At which biaxial strain in the (110) plane does the in-plane stress of NiPtSi (half-Heusler) reach -3.8 GPa, within 0.7 GPa? Calculations with PBEsol in Quantum ESPRESSO are used to answer this. Calculations are available at -3, -1.5, +1.5 and +3 % and at no other settings.

Starting at +1.5 % gives a value of 3.1 GPa. The value so far is too high. Since more stretching needs more tensile stress, the next setting is -1.5 %, which gives -3.9 GPa. With this result inside the tolerance, the search stops here, having taken two runs. By interpolation between the runs, a value of exactly -3.8 GPa lies at about -1.46 %.